Searching crystals of space group P6/mmm for a wanted value of bulk modulus

Out of 11 crystals of space group P6/mmm, the aim was to find one with a bulk modulus of 51.71 GPa, allowing 10.00 GPa. Candidates were calculated one after another with PBE in VASP. Earlier calculations had given the volume per atom for every candidate. These values are collected in the following table.

```
candidate   volume per atom (Å³)
NbB2                       9.375
MnB2                       7.542
TiB2                       8.568
WSe3                      32.825
HfBe5                     10.159
TaB2                       9.236
LaH2Cl                    21.021
Li3P                      19.682
Cs2Cd3SeN2                37.483
Ti                        17.061
WS3                       28.003
```

Earlier data on crystals of space group P6/mmm showed a larger volume per atom mostly paired with a lower bulk modulus. The next candidate was chosen with this in mind.

For the first candidate, HfBe5, the calculation gave 131.73 GPa. Since the last result was too high, a candidate with a larger volume per atom was taken. For Ti (17.061 Å³), 112.07 GPa was obtained. The last value exceeded the target, so LaH2Cl, with its larger volume per atom of 21.021 Å³, was calculated next, giving 45.61 GPa. This crystal fell within the tolerance, so the search was complete after three runs.